The pressure at which the lattice parameter b of PdPtTe2Se2 (Pm) reaches 3.9452 Å within 0.0008 Å is sought. It is determined by PBE calculations with VASP 6.6.1. Only 0, 0.5, 1 and 1.5 GPa are supported as settings for new runs.

The first run, at 1.5 GPa, gives 3.9402 Å.

It is known that pressure usually shortens the lattice parameters. With the current value too low, 0.5 GPa was therefore chosen next, and 3.9509 Å was obtained.

From a straight line through the last two results, the target is expected at about 1.03 GPa. The run at 1 GPa, the nearest possible, gives 3.9456 Å.

This result lies within the tolerance of the target value, so no further runs were made.

The table below gives every run described above, in the sequence in which the runs were carried out.

| pressure (GPa) | b (Å) |
|---|---|
| 1.5 | 3.9402 |
| 0.5 | 3.9509 |
| 1 | 3.9456 |